Which biaxial strain in the (010) plane gives Mo2Te3S (Imm2) an in-plane stress of -0.74 GPa? A deviation of up to 0.20 GPa is accepted. The in-plane stress is calculated with rev-vdW-DF2 in VASP. The choice of setting is limited to -1, -0.5, +0.5 and +1 %.

A first calculation at +1 % gives 1.65 GPa. The result is too high, and more stretching needs more tensile stress. So -0.5 % is the next setting. It yields -0.87 GPa. This is within the tolerance. The search ends.